Among 14 crystals that contain zinc, one with a density of 4.12 g/cm³ is sought, within 0.20 g/cm³. The density comes from PBEsol runs in Quantum ESPRESSO, one candidate after the other. The mean atomic mass of each candidate is already known:

```
candidate   structure  mean atomic mass (u)
Nb3Zn            Pmm2                 86.02
Mg3ZnSi2O8       R-3m                 23.03
Zn2Co3O8       P6_3mc                 33.50
ZnCu2Pd       Heusler                 74.72
Mg3ZnS4         Pm-3m                 33.32
Ti2ZnPd        P4/mmm                 66.88
CaZn2As2        P-3m1                 64.14
ZnBeHg2Te4       Pmm2                123.25
Zn3Cd2HgS6         Pm                 67.83
ZnCdTeSe           Cm                 96.09
CaZnAg           C2/m                 71.11
Zn4Se3S         P-4m2                 66.31
Zn5TeS4           R3m                 58.27
Mn3Zn4Ni         Cmmm                 60.63
```

Among crystals that contain zinc, a higher mean atomic mass has mostly gone with a higher density in earlier results. The choice follows this trend.

1. Ti2ZnPd comes first. Its density is 7.35 g/cm³.
2. The result exceeds the target, so a crystal with a lower mean atomic mass follows. Mg3ZnSi2O8, with 23.03 u, gives 4.03 g/cm³.

The result lies within the tolerance, so this is the crystal being sought.